Finding the biaxial strain in the (0001) plane that gives CsMgCl3 (P6_3/mmc) a chosen mean nearest-neighbour distance

Our task is to find the biaxial strain in the (0001) plane for which the mean nearest-neighbour distance of CsMgCl3 (P6_3/mmc) comes to 2.7330 Å, allowing a deviation of 0.0020 Å. The calculations are done with revTPSS in VASP 6.6.1. Runs were not possible at arbitrary settings. We could use -4.5, -3, -1.5 and 0 % and no others.

The first run, at -4.5 %, gives 2.7039 Å.
The result so far is too low. Since stretching a crystal usually moves its atoms apart, the next setting should lie on the side that corrects this, so we ran -3 %, which gave 2.7182 Å.
From a linear estimate based on the last two runs, about -1.4 % should reach the target. The closest setting available is -1.5 %, giving 2.7319 Å.
This result meets the target within the tolerance, so we stopped the search at this point.